The aim of this experiment is to find the biaxial strain in the (001) plane at which ScAlGa6O12 (P1) has a mean nearest-neighbour distance of 1.8769 Å, with a tolerance of 0.0006 Å. The runs use PBE in the unnamed plane-wave code. The possible settings for a run are limited to -0.75, 0, +0.75 and +1.5 %, so the answer has to be found among these values.

Run 1 is made at 0 %. It gives 1.8807 Å.

So far the result is too high. It is known that stretching a crystal usually moves its atoms apart. The search therefore continues with -0.75 %, and the calculation returns 1.8769 Å.

The deviation from the target is now within the tolerance. The search therefore ends after two runs.